Here I determine, with PBE calculations in CP2K, the biaxial strain in the (111) plane at which BaS (rock salt) has a strain normal to the plane of -1.34 % within 0.10 %. I could only run the calculations at -1.5, -0.75, +0.75 and +1.5 %.

The first run, at -1.5 %, gives 1.27 %. So far the result is too high, and a crystal that is stretched in a plane usually gets thinner across it. I therefore tried +0.75 % next and got -0.65 %.

From a straight line through the last two points, the target should lie at about +1.56 %. The closest setting I can use is +1.5 %, and it gives -1.31 %. It meets the target of -1.34 % within the tolerance, so I made no further runs.